We search 13 crystals that contain antimony for one with a band gap of 2.725 eV to within 0.100 eV, running HSE03 calculations in VASP one candidate at a time. The geometries used here come from an earlier relaxation with r2SCAN.

Below, each candidate is listed with its mean atomic mass, which we already know.

```
candidate           mean atomic mass (u)
AlSb2As2N (I-4m2)                     72
Ga5Sb2P3 (R3m)                        69
Zn6Sb3As (R-3m)                       83
Ga3InSb4 (I-42m)                     101
Al3GaSb2As2 (Pm)                      68
GeSnSb2Te4Se (Cm)                    114
NaSbO3 (Pnma)                         39
Ga3InSb4 (P3m1)                      101
B5Sb2P3 (R3m)                         39
GaInSbP3 (P3m1)                       67
Mg6Sb3As (R-3m)                       59
Al2Ga2SbAs3 (Pmm2)                    67
ScSbO3 (R3m)                          43
```

Among crystals that contain antimony, a higher mean atomic mass has mostly gone with a smaller band gap in earlier results, which helps us decide what to try.

1. We start with Ga5Sb2P3, whose band gap comes out as 0.210 eV.
2. Since the result is below the target, we pick a crystal with a lower mean atomic mass, namely NaSbO3 (39 u). It gives 2.725 eV.

That lies close enough to 2.725 eV, so this is the crystal the search was meant to find.